The aim is to determine at which pressure the lattice parameter b of W3MoO12 (Pmm2) reaches 10.763 Å, within 0.010 Å. This is addressed with calculations at the CHGNet 0.3.0 level in the chgnet package. Calculations are available only at 0, 4, 8 and 12 GPa.

At 4 GPa, the starting point, the calculation gives 10.793 Å. So far the result is too high. It is known that pressure usually shortens the lattice parameters. The search therefore moves to 8 GPa, and the result there is 10.736 Å. Although 10.763 Å lies between the results for 4 GPa and 8 GPa, which are adjacent among the available settings, both results lie outside the tolerance. The best available setting is therefore 8 GPa, with 10.736 Å. Linear interpolation between the two gives approximately 6.1 GPa as the point where the target would be met.